The aim was to identify the shear strain between [110] and [001] at which AlP (zinc blende) has a mean nearest-neighbour distance of 2.3573 Å, within 0.0009 Å. To this end, PBEsol calculations were carried out with VASP 6.6.1. Runs can be performed only at the settings 0, +1.2, +2.4 and +3.6 %, and no intermediate values are accessible.

The search was started at +3.6 %, where 2.3544 Å was found. The first run was performed at an end of the range of settings and fell short of the target. The remaining candidates therefore lay on one side only, and the calculation was repeated with +2.4 %, giving 2.3591 Å. The target of 2.3573 Å falls between the results obtained with +2.4 % and +3.6 %, which are neighbouring settings, yet neither result lies within the tolerance. The nearer value, 2.3591 Å, corresponds to +2.4 %. An estimate of approximately +2.9 % is obtained by linear interpolation.